There are 10 crystals that contain nickel to choose from. The aim is a Drude plasma energy of 4.2 eV, within 0.1 eV. Candidates are calculated one after the other with r2SCAN in the unnamed code.

Earlier calculations give the Fermi velocity of each candidate. The table lists them.

| candidate | structure | mean Fermi velocity (×10⁵ m/s) |
|---|---|---|
| NiH | rock salt | 4.449 |
| NiCu2Ag | P4mm | 5.461 |
| NiRuSi2 | P4mm | 2.739 |
| NiAuSnSb | P3m1 | 7.348 |
| NiPdSn2 | P-3m1 | 7.752 |
| NiCuRu2 | P3m1 | 3.258 |
| TaAlNi2 | Heusler | 3.737 |
| CoNiSn2 | P4/mmm | 4.042 |
| Al2NiRu | P4/mmm | 5.508 |
| NiRu | R-3m | 4.064 |

Earlier results for crystals that contain nickel show a pattern. Those with a higher Fermi velocity mostly have a higher Drude plasma energy. This guides our choice among them. CoNiSn2 is the first candidate. It gives a Drude plasma energy of 4.8 eV. The value lies above the target. So the next candidate should have a lower Fermi velocity. We take TaAlNi2, whose Fermi velocity is 3.737 ×10⁵ m/s. The result is 4.2 eV. This value is close enough to 4.2 eV. The search is complete after two runs.